## Finding the right biaxial strain in the (010) plane for a chosen band gap in Zn2Sn2AsP3 (C2)

The goal is a band gap of 0.39 eV for Zn2Sn2AsP3 (C2), give or take 0.01 eV. The question is what biaxial strain in the (010) plane gets there. We use PBEsol calculations in GPAW 26.7.0 to find out. Runs were possible at a fixed set of settings only. These were -1, 0, +1 and +2 %.

At -1 %, the calculation gives 0.58 eV.
The first run sat at one end of the range of settings, and its value was too high. That leaves only settings on one side. The next run uses 0 %. It gives 0.56 eV.
The value moved toward the target but stopped short. The next run, at +1 %, gives 0.49 eV.
A straight line through the last two runs hits the target at about +2.4 %. The nearest available setting is +2 %. It gives 0.39 eV.
That is within the tolerance, and the search ends.

The table below lists every run described above, in the order they were made.

| strain (%) | band gap (eV) |
|---|---|
| -1 | 0.58 |
| 0 | 0.56 |
| 1 | 0.49 |
| 2 | 0.39 |